For Sn2SeS3 (P3m1), find the pressure that gives a density of 4.97 g/cm³, within 0.02 g/cm³. Method r2SCAN+D3(BJ), program GPAW 26.7.0. Settings other than 0, 1, 2 and 4 GPa cannot be run.

First run at 0 GPa: 4.82 g/cm³. So far the value is too low. It is known that pressure raises the density, so the next run uses 2 GPa and gives 5.10 g/cm³. The last two points, joined by a straight line, give about 1.1 GPa. Closest available is 1 GPa, giving 4.98 g/cm³. This lies within tolerance. No further runs are needed.